The aim is to find the pressure at which the lattice parameter a of BaSc2SnO6 (R32) comes to 5.53 Å, within 0.01 Å. Calculations with PBEsol in VASP 6.6.1 are used for this. Calculations are possible at 0, 4, 8, 12 and 16 GPa and at no other settings.

At 0 GPa, the first calculation yields 5.67 Å. It is known that pressure usually shortens the lattice parameters. With the current value too high, this points to 4 GPa as the next setting, which gives 5.63 Å. The last step went the right way but not far enough, so the next run is at 8 GPa. It gives 5.59 Å. Going further in the same direction, to 12 GPa, gives 5.56 Å. A linear estimate through the two latest runs gives about 16.0 GPa. The run at the nearest setting, 16 GPa, yields 5.53 Å. This agrees with the target of 5.53 Å within the tolerance. The search stops.